# Selection from crystals of space group P6/mmm by density

Which of 11 crystals of space group P6/mmm has a density of 6.5 g/cm³, within 0.3 g/cm³? We calculate the density one candidate at a time with PBE in the unnamed code.

The mean atomic mass of each candidate is already known and listed below.

| candidate | mean atomic mass (u) |
|---|---|
| WSi4B | 51 |
| Mg3GeN | 32 |
| Tl2Pb | 205 |
| Li3Sb | 36 |
| PtSi4Ge | 63 |
| TiB2H2 | 14 |
| Au2TeS3 | 103 |
| Si4N | 25 |
| Ca2Ru2Bi3 | 130 |
| HCl | 18 |
| Si2Br3 | 59 |

Among crystals of space group P6/mmm, previous calculations indicate that those with a higher mean atomic mass tend to have a higher density. The search uses this trend.

1. The first candidate is Au2TeS3, with a density of 8.9 g/cm³.
2. Since the value lies above the target, we choose Si2Br3, a crystal with a lower mean atomic mass (59 u). It returns 2.8 g/cm³.
3. Since the value lies below the target, we choose PtSi4Ge, a crystal with a higher mean atomic mass (63 u). It returns 6.5 g/cm³.

After three runs, this crystal is identified as the one sought.